# Using pressure to adjust the minimum direct gap of AlGa3O6 (Cm)

For AlGa3O6 (Cm), the minimum direct gap depends on the pressure. We look for the setting that gives 2.842 eV, within 0.020 eV, using PBE in VASP 6.6.1. Only a fixed set of settings can be run: 0, 2.5, 5, 7.5 and 10 GPa.

The first run, at 5 GPa, gives 2.686 eV. The result is too low, but one point alone does not show the direction. A second run at 10 GPa gives 2.878 eV. With the target between the results at 5 GPa and 10 GPa, the obvious next step is 7.5 GPa. It yields 2.784 eV. No setting gives a result within the tolerance. The target, 2.842 eV, lies between the results for the neighbours 7.5 GPa and 10 GPa. The closer of these is 10 GPa, at 2.878 eV. If we interpolate linearly, the target would be reached at about 9.0 GPa.